# Finding a crystal with a given band gap among crystals that contain aluminium

The goal is a band gap of 1.527 eV, within 0.070 eV, among 10 crystals that contain aluminium. Each candidate is calculated in turn, using PBEsol+D3(BJ) in GPAW 26.7.0. All crystal structures used here come from an earlier relaxation with r2SCAN. Known values of mean atomic mass for all candidates:

| candidate | structure | mean atomic mass (u) |
|---|---|---|
| Li2AlInTe4 | I-4 | 83.3 |
| Al4Tl4Sb3AsP4 | P3m1 | 93.1 |
| AlInP2 | Cm | 50.9 |
| AlIn2Bi3 | P3m1 | 147.3 |
| AlAgSe2 | P-4m2 | 73.2 |
| AlIn3Sb2P2 | Amm2 | 84.6 |
| AlGa3P4 | Cm | 45.0 |
| AlN | rock salt | 20.5 |
| AlAgS2 | P6_3/mmc | 49.7 |
| AlGa2In2P5 | C2 | 55.1 |

The choice is guided by earlier results for crystals that contain aluminium: where the mean atomic mass is higher, the band gap is mostly smaller.

The first candidate is AlIn2Bi3, with a band gap of 0.000 eV. With the result too low, we turn to Al4Tl4Sb3AsP4, which has a lower mean atomic mass (93.1 u). Result: 0.000 eV. The value lies below the target. Next is AlGa2In2P5, whose mean atomic mass of 55.1 u is lower, and it gives 1.265 eV. A linear estimate based on the last two results gives a mean atomic mass of about 47.2 u. Of the remaining crystals, AlGa3P4 is closest at 45.0 u, and its result is 1.485 eV. This crystal is the one sought, so the search ends after four runs.